# Setting biaxial strain in the (110) plane to reach a given mean nearest-neighbour distance in Ba2NbFeO6 (P4/mmm)

At which biaxial strain in the (110) plane does Ba2NbFeO6 (P4/mmm) have a mean nearest-neighbour distance of 2.1241 Å, within 0.0009 Å? To be answered by AM05 calculations in SIESTA 5.4.2. Runs are available only at -3, -2, -1 and 0 %.

Run 1, at −2 %: 2.1295 Å. Value so far is too high. Since stretching a crystal usually moves its atoms apart, the next setting is −3 %, which gives 2.1240 Å. That meets the tolerance. No further runs needed. Interpolated setting for exactly 2.1241 Å: about −2.98 %.